## Search for the biaxial strain in the (0001) plane that gives K3P (P6_3/mmc) a target density

The question is at which biaxial strain in the (0001) plane the density of K3P (P6_3/mmc) reaches 1.76 g/cm³, within 0.01 g/cm³. Calculations with PBEsol in VASP answer it. Runs are possible only at the following settings: 0, +1.2, +2.4 and +3.6 %.

Run 1: 0 %. Result: 1.80 g/cm³. Status: the value is too high. Known relation: stretching a crystal usually lowers its density. Next setting: +1.2 %. Result: 1.76 g/cm³. This lies within the tolerance. The search ends after two runs.